**Search over share of Zr replaced by Ta for a target transverse speed of sound of Zr6NiGe2 (P-62m)**

Using UPET with PET-OMat-S, I looked for the share of Zr replaced by Ta at which the transverse speed of sound of Zr6NiGe2 (P-62m) came to 2.615 km/s, allowing a deviation of 0.020 km/s. I was limited to runs at 33.3, 50, 83.3 and 100 %, so no intermediate settings were tried.

I started at 83.3 %, which gave 2.469 km/s.
The value was below the target, but a single run gave no direction, so I tried 100 % as well. That gave 2.396 km/s.
The last two runs, joined by a straight line, pointed to about 50 %. The closest setting I could use was 50 %, and it gave 2.618 km/s.
With that run inside the tolerance, the search was complete after three runs.